## Finding the biaxial strain in the (100) plane at which ZrHf3S8 (C2/m) reaches a target band gap

For ZrHf3S8 (C2/m), a band gap of 0.76 eV is wanted, within 0.01 eV. The biaxial strain in the (100) plane that gives it is found from PBE+D3(BJ) calculations in GPAW. No settings other than -1.5, 0, +1.5 and +3 % can be used for the runs.

First, -1.5 % is tried. It gives 0.68 eV.

Too low a value was returned by the first run. That run had been made at an extreme setting. For this reason the remaining candidates all lie on one side, and +1.5 % is taken next. The result is 0.83 eV.

A straight line through the last two results points to about +0.1 %. The closest available setting, 0 %, gives 0.76 eV.

The target of 0.76 eV is therefore reached within the tolerance. The search stops here.

For reference, the runs are tabulated below in the sequence in which they were performed.

```
strain (%)  band gap (eV)
-1.5                 0.68
1.5                  0.83
0                    0.76
```